The task: find, among 11 crystals of two elements, a crystal whose minimum direct gap is 2.56 eV, within 0.30 eV. Each candidate gets its own HSE06 calculation in PySCF. All structures here are relaxed beforehand with PBEsol.

For each candidate, the table gives the known mean atomic mass.

| candidate | mean atomic mass (u) |
|---|---|
| RbF (rock salt) | 52 |
| CuCl (wurtzite) | 49 |
| SiGe7 (P-43m) | 67 |
| HgS (P3_121) | 116 |
| CdS (rock salt) | 72 |
| CdS (NiAs type) | 72 |
| BN (wurtzite) | 12 |
| BP (wurtzite) | 21 |
| CdSe (zinc blende) | 96 |
| BAs (wurtzite) | 43 |
| SnC (wurtzite) | 65 |

Earlier results on crystals of two elements point to a trend: where the mean atomic mass is higher, the minimum direct gap is mostly smaller. This trend guides the choice.

1. We start with BAs, whose minimum direct gap comes out at 3.09 eV.
2. The value is too high. Next comes RbF, whose mean atomic mass of 52 u is higher, and it gives 7.75 eV.
3. The result for RbF moves away from the target, against the rule of thumb, so the mean atomic mass does not decide everything. We need a lower value, so we choose HgS, with a higher mean atomic mass of 116 u. Its result is 1.85 eV.
4. The last two results, on a straight line, place the target at a mean atomic mass near 108 u. CdSe lies closest with 96 u and gives 1.23 eV.
5. The value for CdSe departs from the target, against expectation. We keep in mind that the mean atomic mass is only a guide, and go on. We need a higher value, so we choose CdS (rock salt), with a lower mean atomic mass of 72 u. Its result is 2.80 eV.

We find our crystal in CdS (rock salt), with 2.80 eV, after five runs.